Screening crystals of four elements for a target shear modulus

Here is how I searched 9 crystals of four elements for a shear modulus of 67.32 GPa, within 4.00 GPa. The runs used MACE-MPA-0 in MACE, one candidate at a time.

Here is the volume per atom of each candidate from earlier calculations.

| candidate | volume per atom (Å³) |
|---|---|
| ZrSi2GeO8 (P2/m) | 9.6 |
| Ba3ZrRu2O9 (P-3m1) | 14.0 |
| SrMgCuAs2 (P3m1) | 23.5 |
| Rb2TaNbO6 (Fm-3m) | 13.7 |
| KTlAg6Se4 (Cm) | 25.1 |
| Hf2Ti3CrN6 (P-6) | 11.1 |
| NaLiAl2Se4 (C222_1) | 26.0 |
| AlIn3SbN3 (R3m) | 18.1 |
| NaScTa2O6 (Fm-3m) | 12.6 |

For crystals of four elements, earlier results show a clear trend. A larger volume per atom usually means a lower shear modulus. So I picked candidates with that in mind. KTlAg6Se4 came first, with a result of 8.31 GPa. That is too low, so I picked a crystal with a smaller volume per atom: AlIn3SbN3, at 18.1 Å³. It gave 33.10 GPa. That falls short. A crystal with a smaller volume per atom should help, so I ran Rb2TaNbO6, whose volume per atom is 13.7 Å³. It gave 112.96 GPa. Too high. Next was Ba3ZrRu2O9, with a larger volume per atom of 14.0 Å³. The result was 69.65 GPa. That matches 67.32 GPa within the tolerance. This is the one. It took four runs.